Using PBE+D3(BJ) in VASP, we calculate the change in volume per atom of 14 point defects in crystals that contain selenium one at a time until one reaches 0.41 %, within 0.09 %. We begin from the distances to the site's neighbours obtained in earlier calculations, shown for each candidate in the table that follows.

| candidate | crystal structure | defect | mean distance to neighbours (Å) |
|---|---|---|---|
| PtSn2Se2S4 | P3m1 | Te-doped, cell of 36 atoms | 2.6249 |
| NbWTeSe3 | P3m1 | In-doped, cell of 24 atoms | 2.9083 |
| W3MoSe4S4 | Cm | 12.5% Cl | 2.5145 |
| W4Te3Se5 | P3m1 | Ga-doped, cell of 36 atoms | 2.7405 |
| Ga2In2Se3S | P3m1 | Ge-doped, cell of 32 atoms | 2.5546 |
| TiMoSe2S2 | P3m1 | Bi-doped, cell of 36 atoms | 2.8823 |
| W4Se5S3 | P3m1 | Ta-doped, cell of 36 atoms | 2.5569 |
| WMoSe2S2 | P-6m2 | As-doped, cell of 24 atoms | 2.5434 |
| HfTaW2Se8 | P-6m2 | 4.17% P | 2.5216 |
| Pt3Se5S | P3m1 | 5% Cl | 2.5683 |
| Ga3InSe2S2 | P3m1 | I-doped, cell of 32 atoms | 2.9628 |
| PtSnSe4 | P-3m1 | Bi-doped, cell of 24 atoms | 2.9851 |
| WMoSe3S | P3m1 | As-doped, −2% biaxial strain in the (0001) plane, cell of 24 atoms | 2.5474 |
| Nb2Mo2Se7S | P3m1 | P-doped, cell of 36 atoms | 2.4138 |

Since earlier results for point defects in crystals that contain selenium show that a larger distance to the site's neighbours mostly comes with a larger change in volume per atom, we choose the next candidate with this in mind. The first candidate is W3MoSe4S4 with 12.5% Cl, whose change in volume per atom comes out at −0.83 %. The result is too low, so we pick Ga-doped W4Te3Se5, which has a larger distance to the site's neighbours of 2.7405 Å. Its calculation gives 0.99 %. Drawing a straight line through the last two results, we expect the target near a distance to the site's neighbours of 2.6685 Å. The closest remaining candidate is Te-doped PtSn2Se2S4 (2.6249 Å), which yields 0.88 %. Since the result is above the target, we turn to a crystal with a smaller distance to the site's neighbours, namely As-doped WMoSe2S2 (2.5434 Å). It gives −0.17 %. A linear estimate based on the last two results gives a distance to the site's neighbours of about 2.5884 Å, and Pt3Se5S with 5% Cl, with 2.5683 Å, is closest among the remaining candidates. Its result is 0.49 %. This crystal satisfies the target of 0.41 %, which ends the search.